Here we search 14 chlorine-doped crystals for a change in volume per atom of 1.88 %, allowing 0.30 %. The calculations use r2SCAN in the unnamed code and treat one candidate at a time. The following table gives the distance to the site's neighbours for each candidate, as obtained in earlier calculations.

\begin{tabular}{lrrr}
\hline
candidate & crystal structure & defect & mean distance to neighbours (Å) \\
\hline
TiNbS4 & Cmmm & Cl-doped, cell of 24 atoms & 2.7467 \\
TiV3O8 & Cmmm & Cl-doped, cell of 24 atoms & 2.3994 \\
Sn3PbTe4 & Cmmm & Cl-doped, cell of 32 atoms & 3.2287 \\
Hg4TeS3 & P-43m & Cl-doped, cell of 32 atoms & 2.8755 \\
Mg2ZnCdO4 & P4/mmm & Cl-doped, cell of 32 atoms & 2.4452 \\
ZnCuO2 & P3m1 & Cl-doped, cell of 36 atoms & 2.3933 \\
MgZn4CdO6 & Cm & Cl-doped, cell of 24 atoms & 2.4316 \\
ZnInAsTe & R3m & Cl-doped, cell of 28 atoms & 2.7667 \\
Sr2Cu6P5 & I4/mmm & Cl-doped, cell of 26 atoms & 2.8192 \\
CdHgTeSe & R3m & Cl-doped, cell of 28 atoms & 2.9732 \\
BeCd5Se3S3 & P3m1 & Cl-doped, cell of 48 atoms & 2.7506 \\
TiS & WC type & Cl-doped, cell of 54 atoms & 2.5238 \\
Cd8Se3S5 & P3m1 & Cl-doped, cell of 48 atoms & 2.7981 \\
LuScAl2O6 & P-3m1 & Cl-doped, cell of 30 atoms & 2.1880 \\
\hline
\end{tabular}

Among chlorine-doped crystals, a larger distance to the site's neighbours has mostly gone together with a smaller change in volume per atom in earlier results. This helps us decide which candidate to try next.

We start the search with Cl-doped Sr2Cu6P5 and obtain 6.51 %. The result is above the target. We therefore choose a candidate with a larger distance to the site's neighbours, namely Cl-doped Sn3PbTe4 at 3.2287 Å, and obtain -0.30 %. From a linear estimate based on the last two runs, the target should lie at a distance to the site's neighbours near 3.0976 Å. The closest candidate left is Cl-doped CdHgTeSe, with 2.9732 Å. Its result is 2.00 %. Since this falls within the tolerance, this crystal is the answer, found after three runs.